The question is this. At what thickness of a film with (11-20) faces does the minimum direct gap of Al2CS (R3m) reach 2.32 eV, within 0.06 eV? We answer it with r2SCAN calculations in the unnamed code. The available settings are 3.5, 6.9, 10.4 and 13.8 Å. No others can be run.

A first calculation at 10.4 Å gives 1.29 eV.

That is too low. A second point is needed to see the trend. At 3.5 Å the value is 2.29 eV. The target is met, so the search finishes.